What share of Se replaced by Te gives PbSe (rock salt) the volume per atom we are after

The aim was a volume per atom of 31.92 Å³ for PbSe (rock salt), within 0.30 Å³, by adjusting the share of Se replaced by Te. All runs were r2SCAN calculations in VASP. The set-up only allows runs at 0, 25, 50, 75 and 100 %, so I can't check any intermediate values.

A first calculation at 75 % came out at 33.45 Å³. Since the result is above the target and one run says nothing about the direction, I ran a second calculation at 50 %, which came to 32.12 Å³. That falls within the tolerance, so no further runs were needed.